This record asks which of 13 crystals of space group R3 has a band gap of 1.87 eV, to within 0.20 eV. The band gap is calculated for one candidate at a time with LDA in SIESTA.

Earlier calculations give the following values of volume per atom for the candidates:

```
candidate    volume per atom (Å³)
YGa2InO6                     11.0
Ti2Al9NiPt3                  16.1
Mg6TeSe5                     27.0
Al3GaO6                       8.6
ScAl3O6                       9.0
ZrHfTiTe6                    27.1
ZrHfTiSe6                    22.4
HfZnGeSnO6                   11.9
Sc2GaInSe6                   23.2
ScGa2InO6                    10.6
Co3PdSi4                     11.1
KLiTa2O6                     11.8
KLi3Nb4O12                   11.0
```

Among crystals of space group R3, a larger volume per atom has mostly gone with a smaller band gap in earlier results. The search used this as a guide. First candidate: YGa2InO6, 2.52 eV. Too high. Moving to a larger volume per atom, the search takes HfZnGeSnO6, at 11.9 Å³, which returns 1.85 eV. The search ends with this crystal, whose result is within the tolerance.